The product of resistivity and mean free path of Ag (P6_3/mmc) as a function of pressure

Calculations with PBEsol, run in VASP, were set up to find the pressure at which the product of resistivity and mean free path of Ag (P6_3/mmc) reached 8.27 ×10⁻¹⁶ Ω m², give or take 0.01 ×10⁻¹⁶ Ω m². Only a fixed set of settings was available for the simulations: 0, 2.5, 5 and 7.5 GPa.

The initial run was made at 2.5 GPa and gave 8.45 ×10⁻¹⁶ Ω m². The value was above the target, but one run gave no direction, so the next was made at 0 GPa, giving 8.53 ×10⁻¹⁶ Ω m².

A straight line through the last two runs reached the target at about 8.1 GPa. The nearest available setting was 7.5 GPa, which gave 8.27 ×10⁻¹⁶ Ω m². That settled it. The result lay within the tolerance, and three runs had been enough.